Our question concerns BeS (wurtzite): for which pressure is its lattice parameter c equal to 5.5741 Å, within a tolerance of 0.0100 Å? We answer it by calculation, using VASP 6.6.1 with PBE. In the present case, a calculation can be run at 0, 5, 10 and 20 GPa only.

The first run, at 20 GPa, gives 5.3877 Å. The value so far is too low. We know that pressure usually shortens the lattice parameters, so the next setting to try is 10 GPa. It gives 5.5060 Å.

A straight line through the last two results reaches the target at about 4.2 GPa. The nearest available setting is 5 GPa, which gives 5.5795 Å. This meets the target of 5.5741 Å: at 5 GPa, the value is 5.5795 Å. In total, three runs were needed.